At what biaxial strain in the (010) plane does HfGe2N4 (Pm) reach a band gap of 1.41 eV, to within 0.03 eV? Calculations with PBEsol in VASP answer this. Only the settings 0, +1.5, +3 and +4.5 % are available for runs.

The first run, at +4.5 %, gives 0.95 eV. The first setting tried sits at the edge of the range, and the result was too low. Only settings on one side are left to try. +1.5 % comes next and yields 1.41 eV. This meets the target of 1.41 eV within the tolerance, so no further runs are needed.